WS2 (R3m): volume per atom as a function of biaxial strain in the (0001) plane

Which biaxial strain in the (0001) plane gives WS2 (R3m) a volume per atom of 17.74 Å³? The tolerance is 0.03 Å³. Runs with r2SCAN+D3(BJ) in the unnamed plane-wave code settle this. Runs are available only at the following settings: -2.25, -1.5, -0.75 and 0 %.

At 0 % the result is 17.96 Å³. The result up to now is too high. The relevant fact is that stretching a crystal usually gives it more volume. This points toward −0.75 %. At −0.75 % the value is 17.76 Å³. This lies within the tolerance, and the search ends.